Screening crystals that contain arsenic for a target density

Which of 8 crystals that contain arsenic has a density of 6.9 g/cm³, within 0.1 g/cm³? The density is calculated for one candidate at a time with r2SCAN in VASP.

For each candidate, the table gives the known mean atomic mass.

```
candidate      structure  mean atomic mass (u)
Ga3AsP2               Cc                  57.7
ScAs2S4I          P4/mmm                  56.2
CsMg4As2P         P4/mmm                  51.4
ZnBePb2As4           I-4                  98.6
Cd4SiGe3As4P4         P1                  69.9
Cu4As2Se           P-6m2                  69.0
Zn3AlAs2P          P-6m2                  57.7
Bi3As5Te6             Pm                 126.2
```

In earlier results for crystals that contain arsenic, those with a higher mean atomic mass were mostly the ones with a higher density. This is used to pick the next candidate.

A first calculation, for Cu4As2Se, yields a density of 6.2 g/cm³.

Too low. Moving to a higher mean atomic mass, the next choice is Cd4SiGe3As4P4 (69.9 u), which yields 4.9 g/cm³.

With Cd4SiGe3As4P4, the result moved away from the target, so factors other than the mean atomic mass play a part. The search goes on. Since the result is too low, the next candidate has a higher mean atomic mass. ZnBePb2As4, with 98.6 u, gives 6.6 g/cm³.

The next candidate, Bi3As5Te6, has a higher mean atomic mass (126.2 u), as the last result was too low. It gives 6.9 g/cm³.

The target of 6.9 g/cm³ is met within the tolerance by this crystal, and no further candidates are needed.